Using VASP 6.6.1 at the PBE level, I search for the biaxial strain in the (001) plane that brings the maximum atomic spin moment of La2AlCo2As (P4mm) to 0.631 μB, with a tolerance of 0.005 μB. Calculations were feasible at 0, +0.5, +1 and +1.5 % and at no other setting.

The initial run at 0 % gives a value of 0.560 μB.

My first result, obtained at one limit of the settings, was below the target. With only one direction left to explore, I ran +1 % next and obtained 0.631 μB. This is close enough to 0.631 μB to meet the tolerance, and I stopped there.